Screening crystals that contain zinc for minimum direct gap

Which of 12 crystals that contain zinc has a minimum direct gap of 2.440 eV, within 0.070 eV? The minimum direct gap is calculated with LDA in FLEUR, one candidate at a time. Before these calculations, all structures had been relaxed with r2SCAN. Known values of the mean atomic mass for all candidates are given below.

| candidate | structure | mean atomic mass (u) |
|---|---|---|
| LiZnSb | half-Heusler | 64.69 |
| Zn2SiSnO6 | P2_1/c | 37.35 |
| ZnCdSn2O6 | R3 | 51.12 |
| ZnBeTe2 | Pmc2_1 | 82.40 |
| Zn2BeSeS2 | P3m1 | 47.14 |
| ZnS | P6_3mc | 48.72 |
| ZnBeS2 | Pmc2_1 | 34.63 |
| ZnGeO3 | R-3 | 37.20 |
| HfZn2SiO6 | P2_1/c | 43.33 |
| ZnO2 | Pa-3 | 32.46 |
| ZnAlNO | Pmc2_1 | 30.59 |
| ZnBeSe2 | Pmc2_1 | 58.08 |

Earlier data on crystals that contain zinc show that the minimum direct gap is mostly smaller where the mean atomic mass is higher. This holds for crystals that contain zinc and directs the search.

The first candidate is LiZnSb, with a minimum direct gap of 0.520 eV.

With the value too low, the next candidate is ZnAlNO, with a lower mean atomic mass (30.59 u). It yields 2.398 eV.

The crystal matches the target of 2.440 eV. The search ends after two runs.